We search 12 crystals that contain cadmium for one with an effective hole mass of 0.156 mₑ to within 0.020 mₑ, running PBEsol calculations in VASP one candidate at a time.

Earlier work has given us the minimum direct gap for all candidates, shown in the following table.

```
candidate     structure  minimum direct gap (eV)
MgCd3TeSe3         P3m1                      0.6
NaLaZn2Cd2P4         Pm                      0.7
Mg2CdHgTe4           Cm                      1.0
ZnCdPbSe3          P3m1                      1.3
In4CdP4S            R3m                      0.5
Al4CdAs4S           R3m                      1.4
Cd4TeSe2S         P-42m                      0.4
Cd5Te4Se            I-4                      0.6
ZnCd3Se2S2         Cmm2                      0.8
Be3CdSe3S           R3m                      2.5
Cd2GeSnO6            R3                      0.8
ZnCd5Se4S2         P3m1                      0.6
```

In earlier results for crystals that contain cadmium, minimum direct gap and effective hole mass mostly rise together: a larger minimum direct gap tends to mean a larger effective hole mass. The search begins with ZnCd5Se4S2, which gives 0.233 mₑ. Since the result is above the target, we pick a crystal with a smaller minimum direct gap, namely In4CdP4S (0.5 eV). It gives 0.137 mₑ. This crystal is the one we were looking for, and the search stops here.